At which biaxial strain in the (001) plane does the volume per atom of ScInN2 (P-4m2) hit 15.119 Å³, within 0.009 Å³? We find out by running PET-MAD-S 1.6 calculations in UPET. We can run the calculations at -1, -0.5, 0, +0.5 and +1 % and at no other settings.

We start at +1 % and get 15.203 Å³. So far the result is too high. We know that stretching a crystal usually gives it more volume, so that points to 0 % as the next setting. It gives 15.118 Å³.

Close enough to the target of 15.119 Å³, so we are done after two runs. For the record, an interpolation between runs puts exactly 15.119 Å³ at about +0.012 %.